**Biaxial strain in the (001) plane as a means of setting the strain normal to the plane of YSc2In3N6 (Cm)**

The aim here is to find the biaxial strain in the (001) plane for which YSc2In3N6 (Cm) has a strain normal to the plane of 2.402 %, within 0.200 %, using PBE calculations in the unnamed code. Runs are limited to -2.4, -1.2, +1.2 and +2.4 %, and no intermediate settings are available.

Starting at +2.4 %, we obtain -2.128 %.

So far the value is too low. It is known that a crystal that is stretched in a plane usually gets thinner across it. The search therefore moves to -1.2 %, which gives 1.170 %.

A straight line through the last two runs reaches the target at about -2.5 %. The nearest available setting is -2.4 %, which gives 2.425 %.

With this, the target of 2.402 % is met within the tolerance, and the search stops here.

The following table collects all of these runs in the sequence in which they were performed.

```
strain (%)  normal strain (%)
2.4                    -2.128
-1.2                    1.170
-2.4                    2.425
```